We ask at which biaxial strain in the (0001) plane the strain normal to the plane of CdSn3Se2S2 (R-3m) reaches 1.2 %, within 0.1 %, and answer this with calculations using PET-OMAD-S in UPET. Only the settings -1, -0.5, +0.5 and +1 % enter the calculations, so the answer must come from among them.

We begin at +0.5 % and obtain −0.6 %.

The value so far is too low. Since a crystal that is stretched in a plane usually gets thinner across it, the search moves to −1 %, which gives 1.2 %.

At −1 % the calculation yields 1.2 %, close enough to 1.2 %, so two runs suffice.